**Sifting through films with (100) faces in pursuit of a given band gap**

We look for a crystal with a band gap of 0.6 eV, within 0.1 eV, among 10 films with (100) faces, calculating one candidate after another with PBEsol in GPAW.

Here are the candidates alongside their mean nearest-neighbour distance, as found in earlier calculations.

```
candidate       crystal structure                    film  mean nearest-neighbour distance (Å)
BaNiS2(100)                P4/nmm                  10.8 Å                               2.4424
GeSnO4(100)                     –  10 Å, O at the surface                               1.9135
CsTlP2S6(100)                Imm2                  14.2 Å                               2.2884
MnP(100)                     Pnma                   7.7 Å                               2.2642
NbVBi2O8(100)               I-4m2                   3.7 Å                               1.8501
CoW2B2(100)                  Immm                   6.3 Å                               2.0235
Cu3Se2(100)               P-42_1m                   9.4 Å                               2.3430
SrCaTi2O6(100)              I-42m                  10.8 Å                               1.9788
Mn2AlB2(100)                 Cmmm                   4.3 Å                               1.9991
Zr4As4C(100)               I4/mmm                   9.3 Å                               2.4477
```

Among films with (100) faces, a larger mean nearest-neighbour distance has usually gone together with a smaller band gap. That pattern steers the search.

1. The search opens with MnP(100), and the result is 0.0 eV.
2. That is too low, so the next candidate should have a smaller mean nearest-neighbour distance: CoW2B2(100), with 2.0235 Å. It gives 0.0 eV.
3. Too low, so we turn to a smaller mean nearest-neighbour distance, choosing GeSnO4(100) (1.9135 Å), which gives 0.6 eV.

This is the crystal being sought, so the search ends here.